## Selecting a crystal from films that contain selenium by its ionisation energy

Which of 11 films that contain selenium has an ionisation energy of 6.092 eV, within 0.080 eV? We calculate the ionisation energy one candidate at a time with LDA in SIESTA 5.4.2.

The candidates and their band gaps, known from earlier calculations, are listed below.

```
candidate,crystal structure,film,band gap (eV)
MgZnSe2(10-10),P6_3mc,10.8 Å,1.794
GaCuSe2(110),I-42d,5.9 Å,0.624
SrSe(110),rock salt,6.6 Å,1.031
ZnHg2Te2Se(100),Imm2,4.4 Å,1.592
NaAlSeS(11-20),R3m,9.0 Å,1.814
CaPbTeSe(11-20),–,"9 Å, Se at the surface",1.480
CdSe(110),zinc blende,8.6 Å,1.455
Cd2SeS(100),Pmn2_1,6.2 Å,2.060
Zn2SeS(010),Pmc2_1,13.7 Å,1.874
CuBiSeO(100),P4/nmm,3.9 Å,0.471
Y3P3Se2O10(100),–,"10 Å, Se at the surface",1.726
```

Earlier results for films that contain selenium show that those with a larger band gap mostly have a higher ionisation energy, and this guided the choice of candidates.

1. Starting with CdSe(110), the calculated ionisation energy is 5.990 eV.
2. The value falls short of the target, so the next candidate has a larger band gap. This is CaPbTeSe(11-20), with 1.480 eV, and it gives 4.712 eV.
3. Against the rule of thumb, the step to CaPbTeSe(11-20) moved the result away from the target. The band gap is therefore not all that matters, and we carry on. Since the result lies below the target, we turn to a crystal with a larger band gap, namely Cd2SeS(100) (2.060 eV), which yields 6.040 eV.

Since this result lies within the tolerance, the crystal is the one sought, and no further candidates were needed.